Finding a crystal with a chosen Debye temperature among crystals of space group Pmmm

EAM calculations in LAMMPS 22 Jul 2025, one candidate at a time, are used to find which of 11 crystals of space group Pmmm has a Debye temperature of 361 K to within 6 K.

Already available for all candidates is the mean atomic mass:

| candidate | mean atomic mass (u) |
|---|---|
| CoAg3 | 95.6 |
| FeCoPt2 | 126.2 |
| FeCoPdPt | 104.1 |
| PdPt3 | 172.9 |
| Fe5Co6Pt | 69.0 |
| CoNi4PdPt2 | 98.8 |
| Fe2CoPt | 91.4 |
| FeCoNi2 | 58.0 |
| CoNi2Pt | 92.8 |
| FeCoPd2 | 81.9 |
| FeNi2Pt | 92.1 |

In earlier results for crystals of space group Pmmm, mean atomic mass and Debye temperature mostly move in opposite directions: a higher mean atomic mass goes with a lower Debye temperature. The next candidate is chosen on that basis.

1. First candidate: FeCoPdPt, Debye temperature 303 K.
2. Below target. Next is Fe5Co6Pt, with a lower mean atomic mass of 69.0 u: 401 K.
3. Drawing a straight line through the last two results gives about 83.3 u for the mean atomic mass. Of those left, FeCoPd2 (81.9 u) is nearest: 339 K.

After three runs, no crystal was found. The search rule and the results point to a mean atomic mass from 69.0 u to 81.9 u. No remaining candidate lies in that window. Closest so far: FeCoPd2, with 339 K.